Which strain along [1-100] under uniaxial stress gives the target transverse strain for Li7TaO6 (R3)

I wanted to find the strain along [1-100] under uniaxial stress at which Li7TaO6 (R3) had a transverse strain of −0.401 %, to within 0.040 %, and ran PBEsol calculations in VASP to find it. Runs were possible at -1.5, -0.75, +0.75 and +1.5 % and at no other settings.

The first run, at −1.5 %, gave 0.419 %. With the result too high, I used the fact that a crystal that is stretched in one direction usually shrinks across it to pick the side of the next step. −0.75 % gave 0.209 %. The last two runs, joined by a straight line, pointed to about +1.43 %. The closest setting I could use was +1.5 %, and it gave −0.412 %. That matched the target of −0.401 % within the tolerance, so I stopped.